## Finding the share of Na replaced by K that gives Na2S (antifluorite) a target volume per atom

Using LDA in CP2K, we seek the share of Na replaced by K for which the volume per atom of Na2S (antifluorite) comes to 31.2 Å³, allowing a tolerance of 0.4 Å³. Because the runs could be performed only at 0, 37.5, 62.5, 87.5 and 100 %, the search for the wanted value is restricted to these settings.

The first run, at 0 %, gives 21.8 Å³.
With the first run at a limit of the range and its value too low, the search could move in one direction only. It turned next to 62.5 %, and the result was 27.9 Å³.
Drawing a straight line through the last two results places the target near 96 %. The run at 100 %, the nearest possible setting, gives 31.2 Å³.
This lies within the tolerance, so the search ends here.